This section looks for the biaxial strain in the (001) plane that brings the mean nearest-neighbour distance of ScGa3O6 (Cm) to 1.8951 Å within 0.0007 Å. Each run is a PET-OMat-S+D3(BJ) calculation in UPET. The settings we are able to run are 0, +1, +2 and +3 %, and no others.

At 0 %, our first calculation gives 1.8908 Å.

A value that is too low has to be corrected, and because stretching a crystal usually moves its atoms apart, the correction means going to +1 %. That run gives 1.8951 Å. This value is close enough to the target, and we stop after two runs.